The aim here is to find at which share of Ba replaced by Sr the density of Ba2TaInO6 (P4/mmm) comes to 6.613 g/cm³, within 0.040 g/cm³. I answer this with MACE-MPA-0 calculations in MACE. Calculations can be carried out only at the following settings: 0, 25, 50, 75 and 100 %.

I started the search at 50 %, which gave 7.029 g/cm³. With the result above the target and no direction yet known, I tried 75 % next, which gave 6.830 g/cm³. The value moved toward the target without reaching it. I therefore continued to 100 % and obtained 6.626 g/cm³. This lies within the tolerance around the target of 6.613 g/cm³, so I ended the search after three runs.